Screening films that contain aluminium for a target ionisation energy

The aim is to find which of 12 films that contain aluminium has an ionisation energy of 5.8 eV, to within 0.1 eV. The ionisation energy is calculated for one candidate at a time with PBE in GPAW 26.7.0 with local orbitals. These calculations start from structures that had already been relaxed with PBEsol.

The band gap of each candidate, known from earlier calculations, is listed below.

```
candidate         crystal structure                     film  band gap (eV)
YAl2InN4(010)                     –   12 Å, Y at the surface           0.97
ScAl2InN4(010)                    –  12 Å, Sc at the surface           1.27
Al2GaInP4(010)                   Cm                    5.9 Å           0.52
Al2GaInN4(010)                    –  12 Å, Ga at the surface           1.36
GaAlN2(11-20)                  P3m1                    7.9 Å           2.18
ScAlIn2N4(110)                    –   9 Å, Al at the surface           0.21
Al3Ga2As2P3(010)                 Cm                    3.9 Å           2.00
Al3SbAs2(100)                  Imm2                   10.3 Å           0.68
Al4GaP5(100)                    I-4                    8.6 Å           0.70
Al2GaP3(11-20)                 P3m1                    3.9 Å           2.15
Al2GaAsP2(010)                 Imm2                   17.6 Å           0.97
InAlN2(010)                       –  12 Å, In at the surface           1.01
```

Earlier results for films that contain aluminium show that those with a larger band gap mostly have a higher ionisation energy, which guides the choice of candidate. First, Al2GaInN4(010) is calculated: 5.5 eV. The value is below the target. The next candidate has a larger band gap: Al3Ga2As2P3(010), at 2.00 eV, which gives 5.6 eV. Since this lies below the target, the next candidate is Al2GaP3(11-20), with a larger band gap of 2.15 eV. It gives 5.8 eV. That matches the target of 5.8 eV, and the search stops after three runs.